To find the pressure at which CuBiTe2 (R3m) has a lattice parameter c of 22.629 Å (within 0.040 Å), I did a series of PBE runs with GPAW 26.7.0. I should mention that I'm limited to 0, 1, 2 and 3 GPa, and runs at any other setting aren't possible.

A first calculation at 1 GPa came out at 23.214 Å. Because pressure usually shortens the lattice parameters, a value that is too high tells you which side of the range to search. I therefore went to 2 GPa and got 23.053 Å.

The change was in the right direction, only too small. The next run, further on at 3 GPa, gave 22.621 Å. That falls within the tolerance, so no further runs were needed. Interpolating between the runs, exactly 22.629 Å would be reached at about 2.98 GPa.